### Finding the pressure that gives Al2Au (antifluorite) a chosen volume per atom

The task here is to find the pressure at which the volume per atom of Al2Au (antifluorite) comes to 16.898 Å³, within 0.200 Å³. We answer it by calculation with MACE-MPA-0 in MACE. Calculations are available only at the following settings: 0, 5, 10 and 20 GPa.

A first calculation at 0 GPa yields 18.547 Å³.

The value so far is too high. Since pressure lowers the volume per atom, the next setting lies on the side that corrects this, and it is 5 GPa. It gives 17.800 Å³.

By a linear estimate from the two latest runs the target lies at about 11.0 GPa, so the next run is made at 10 GPa, the nearest setting available. It gives 17.218 Å³.

This is closer, but not yet close enough. Going further in the same direction, to 20 GPa, we obtain 16.328 Å³.

No available setting reaches 16.898 Å³ within the tolerance. The target lies between the results for the neighbouring settings 10 GPa and 20 GPa, but neither result is close enough. The closer of the two is 10 GPa, with 17.218 Å³. A straight line between the two results reaches the target at about 13.6 GPa.

The following table summarizes the runs just described, listed in the order in which they were made.

```
pressure (GPa)  volume per atom (Å³)
0                             18.547
5                             17.800
10                            17.218
20                            16.328
```